Which of 8 crystals of space group P-4m2 that contain oxygen has a minimum direct gap of 4.36 eV, within 0.05 eV? The minimum direct gap is calculated with LDA in ABINIT, one candidate at a time. All structures were relaxed with r2SCAN before these calculations.

The mean atomic mass of each candidate is already known and is listed below.

```
candidate  mean atomic mass (u)
ZrGe3O8                      36
MgZnO2                       30
ZrHf3O8                      63
HfSnO4                       60
CaZnO2                       34
HfGeO4                       53
HfSiO4                       45
Al2CO                        20
```

As a guide, earlier data on crystals of space group P-4m2 that contain oxygen show that the minimum direct gap is mostly larger for those whose mean atomic mass is higher.

First, HfGeO4 is calculated. Its minimum direct gap is 1.19 eV. The result is too low. The next candidate, ZrHf3O8, has a higher mean atomic mass (63 u) and gives 4.33 eV. This lies inside the tolerance, which identifies this crystal as the one sought.